## Minimum direct gap of CaTiSiO5 (C2/c) as a function of biaxial strain in the (100) plane

This section determines the biaxial strain in the (100) plane at which the minimum direct gap of CaTiSiO5 (C2/c) reaches 3.15 eV, within 0.02 eV. The question is answered by calculations with PBEsol in VASP. Calculations can be performed only at the following settings: 0, +1.5, +3 and +4.5 %.

A first calculation is carried out at +4.5 % and returns 2.84 eV.

The search began at the edge of the range of settings, where the computed value proved too low. All remaining candidates lie on a single side, and among them +1.5 % is examined next, with a result of 3.06 eV.

A linear estimate based on the last two results places the target near +0.3 %. The run is therefore made at 0 %, the closest available setting, and yields 3.14 eV.

The target is thereby reached within the tolerance, and the search closes after three runs.